# Setting the thickness of a film with (010) faces for a target ionisation energy in Ga3InAs4 (Cm)

At which thickness of a film with (010) faces does the ionisation energy of Ga3InAs4 (Cm) reach 5.46 eV, to within 0.02 eV? Calculations with PBE in GPAW 26.7.0 answer the question. The available runs cover 4.1, 6.2, 8.3 and 10.4 Å and nothing in between.

Starting from 6.2 Å, the calculation gives 5.27 eV. The value is below the target. One point gives no direction, so we try 8.3 Å next and get 5.15 eV. Since the result moved away from the target, the next run is at 4.1 Å, on the opposite side. It returns 5.45 eV. The value meets the target of 5.46 eV within the tolerance. The search is complete after three runs.